Reaching a target electron affinity for HgZnTe2 (R3m) by varying the thickness of a film with (11-20) faces

Using GPAW with WC, we search for the thickness of a film with (11-20) faces at which the electron affinity of HgZnTe2 (R3m) comes to 4.112 eV within 0.030 eV. We used crystal structures relaxed earlier with r2SCAN. The calculations are limited to a fixed set of settings, namely 4.4, 6.7, 8.9 and 11.1 Å.

Our first run is at 4.4 Å and gives 3.453 eV. With the first run already at an end of the range and its value too low, there was just one direction left to go. Moving that way to 6.7 Å gave 3.950 eV. Going the right way, but not yet far enough, we take the next run at 11.1 Å and obtain 4.125 eV. That is within the tolerance, so the search stops here.

The following table brings together each of the runs described above, kept in their original order.

```json
[
  {"thickness (Å)": 4.4, "electron affinity (eV)": 3.453},
  {"thickness (Å)": 6.7, "electron affinity (eV)": 3.950},
  {"thickness (Å)": 11.1, "electron affinity (eV)": 4.125}
]
```